**Finding the biaxial strain in the (010) plane that gives Ta2O5 (Cmmm) the wanted mean nearest-neighbour distance**

Problem: at which biaxial strain in the (010) plane does the mean nearest-neighbour distance of Ta2O5 (Cmmm) reach 1.9297 Å, to within 0.0006 Å? We answer this with PBEsol calculations in SIESTA. Keep in mind that calculations are available only at -1.5, -1, -0.5 and 0 %, so the answer has to be one of these settings.

At -1 %, the first calculation yields 1.9253 Å.

So far the result is too low. Recall that stretching a crystal usually moves its atoms apart. Following that, we try -0.5 % next and obtain 1.9295 Å. This is within the tolerance, so the search stops here.